Dependence of the band gap of ZrPCl (P3m1) on the biaxial strain in the (0001) plane

At what biaxial strain in the (0001) plane does the band gap of ZrPCl (P3m1) come to 1.775 eV, within 0.001 eV? To find out, calculations were run with PBE+D3(BJ) in GPAW. Calculations are available only at the settings -1.6, -0.8, 0, +0.8 and +1.6 %.

The initial run is made at 0 % and gives 1.730 eV.

This is too low. A single run does not show which way the setting should move, so a second run is made at +0.8 %. It gives 1.775 eV. That result is within the tolerance, and the search is complete after two runs.